**Tuning the volume per atom of RbK2BiCl6 (Fm-3m) by pressure**

The volume per atom of RbK2BiCl6 (Fm-3m) is to reach 37.4 Å³, within 0.3 Å³, by choice of the pressure. Runs use PET-OMAD-S in UPET 0.3.1. The available settings are limited to 0, 1.5, 3 and 4.5 GPa.

First run at 3 GPa: 32.7 Å³.

The value so far is too low. Since pressure lowers the volume per atom, the next run uses 0 GPa, which gives 37.2 Å³.

That is close enough to the target, so the search stops here.